For TiO2 (I4_1/amd), the aim is to find the biaxial strain in the (100) plane at which the volume per atom becomes 11.709 Å³, within 0.020 Å³. This was done with CHGNet 0.3.0, using the chgnet package. Keep in mind that we can run it at -1.6, -0.8, 0, +0.8 and +1.6 %, and at no other setting.

At +0.8 %, the first calculation gave 11.809 Å³.

The value so far is too high. Since stretching a crystal usually gives it more volume, the next setting belongs on the side that corrects this, so I tried -0.8 %, which gives 11.629 Å³.

The linear estimate from the two latest runs is about -0.09 %. At 0 %, the nearest setting available, the result was 11.717 Å³.

This result is close enough to 11.709 Å³, so no further runs are needed. The search took three runs in total.

The table below lists every run from the steps above, in the order they were done.

```
strain (%)  volume per atom (Å³)
0.8                       11.809
-0.8                      11.629
0                         11.717
```